For Li2TaNbO6 (R3) we seek the biaxial strain in the (11-20) plane that brings its density to 5.70 g/cm³, allowing a tolerance of 0.01 g/cm³. The calculations are run with CHGNet 0.3.0 in the chgnet package. We are restricted to the settings 0, +0.5, +1 and +1.5 %, since runs are possible at these and at no others.

Starting at 0 %, the result is 5.77 g/cm³. As the current value is too high and stretching a crystal usually lowers its density, the search moves to +0.5 %. This gives 5.74 g/cm³.

The straight line through the last pair of points crosses the target at about +1.17 %, so the next run is at +1 %, the nearest setting. It yields 5.70 g/cm³. This lies within the tolerance, so we are finished after three runs.